The target is a maximum zone-centre phonon frequency without LO shift of 314.6 cm⁻¹, within 8.0 cm⁻¹. There are 11 crystals that contain palladium to choose from. Each is calculated in turn with PET-OMAD-S in UPET.

Earlier calculations report the volume per atom for all candidates. The values are collected in the following table.

| candidate | structure | volume per atom (Å³) |
|---|---|---|
| Y2InPdGe4 | P4/mmm | 19.34 |
| CaPdTe | I4_1md | 24.54 |
| PdSb | NiAs type | 20.17 |
| Pd2Pt3 | C2/m | 14.77 |
| KYPdO3 | Imm2 | 13.68 |
| In2PdSn2 | I4mm | 22.64 |
| PdPt3Si3Ge | Pm | 15.10 |
| PdPtTe2 | R3m | 22.17 |
| AuPdSiSb | P3m1 | 19.05 |
| V2Pd | P4/nmm | 13.52 |
| PdWGe | P-62m | 14.86 |

Earlier results for crystals that contain palladium show a trend. Those with a larger volume per atom mostly have a lower maximum zone-centre phonon frequency without LO shift. We use this to guide the choice.

We start with Pd2Pt3, which gives 205.4 cm⁻¹. Too low. A crystal with a smaller volume per atom is next. V2Pd has 13.52 Å³ and gives 314.8 cm⁻¹. The value fits the target within the tolerance. The search ends after two runs.